The aim is to find the thickness of a film with (10-10) faces at which ZnTe (wurtzite) has a band gap of 1.83 eV, within 0.03 eV. Method: PBE in SIESTA. The search is limited to 3.8, 7.5, 11.3 and 15.1 Å, as runs at other settings are not possible.

At 11.3 Å the result is 1.68 eV.
That is too low, and one run does not show which way to go. A second run at 7.5 Å gives 1.84 eV.
This meets the target of 1.83 eV within the tolerance, and the search ends after two runs.